The question is which of 15 crystals of space group C2/c that contain iron comes within 0.70 Å³ of a volume per atom of 17.48 Å³. Calculations with PBE in VASP 6.6.1 check one candidate at a time. The following list shows the mean atomic mass, known for all candidates.

| candidate | mean atomic mass (u) |
|---|---|
| KFeS2 | 40 |
| BaFeRhSi9 | 46 |
| PrFe4P6 | 50 |
| FeAg7As4 | 93 |
| CsFeTe2 | 111 |
| FeAs2P2 | 54 |
| Pr3Tm2Fe2 | 125 |
| Mg3Ga7Fe2 | 56 |
| Tb2InFe2 | 109 |
| BaAl2Fe2 | 61 |
| Fe4B3 | 37 |
| V2Fe3C2 | 42 |
| NbFe2As12 | 74 |
| CrFeSb8 | 108 |
| CrFeAs2P6 | 44 |

Among crystals of space group C2/c that contain iron, earlier results show that a higher mean atomic mass mostly goes with a larger volume per atom. This guides the choice. The search begins with BaAl2Fe2, whose volume per atom is 21.23 Å³. That is too high, so the next candidate has a lower mean atomic mass: BaFeRhSi9, at 46 u. It gives 16.92 Å³. That is within the tolerance, so this crystal is the one sought. The search stops here.